# Pressure needed for the target lattice parameter c of InP (wurtzite)

Goal: the pressure at which the lattice parameter c of InP (wurtzite) reaches 6.881 Å, within 0.002 Å. Calculations with Vashishta in LAMMPS answer this. The available settings are limited to 0, 0.5, 1 and 1.5 GPa.

Starting at 0 GPa gives 6.907 Å. The value so far is too high. Since pressure usually shortens the lattice parameters, the next run used 0.5 GPa, which gave 6.895 Å. A straight line through the last two runs reaches the target at about 1.08 GPa. The nearest available setting, 1 GPa, gives 6.880 Å. That lies within tolerance of the target of 6.881 Å. The search ends after three runs.